**Adjustment of the biaxial strain in the (001) plane to reach a chosen volume per atom for Y3In5N8 (Cmm2)**

For Y3In5N8 (Cmm2), we look for the biaxial strain in the (001) plane giving a volume per atom of 12.45 Å³, accepting results within 0.04 Å³. The calculations use LDA in Quantum ESPRESSO. Only the settings -2.4, -1.2, 0, +1.2 and +2.4 % are available for runs in this workflow.

The first run, at +1.2 %, gives 13.07 Å³. Because stretching a crystal usually gives it more volume and the current value is too high, the workflow selects 0 % as the next setting. It returns 12.86 Å³. A straight line through the last two runs reaches the target at about -2.3 %. The nearest available setting is -2.4 %, which gives 12.46 Å³. As this falls within the tolerance, the search is complete after three runs.

The following table records each of the runs in turn, from first to last.

```
strain (%)	volume per atom (Å³)
1.2	13.07
0	12.86
-2.4	12.46
```